The pressure is sought at which BaCa2Ti3O9 (Cmmm) has a change in volume per atom of −2.921 % (tolerance 0.100 %). Runs are done with r2SCAN in VASP. Runs can only be made at the following settings: 1.5, 3, 4.5 and 6 GPa.

The first run, at 3 GPa, gives −1.526 %.

Above target. A run at 6 GPa is added to determine the direction and returns −2.940 %. This is within tolerance of the target, and the search ends.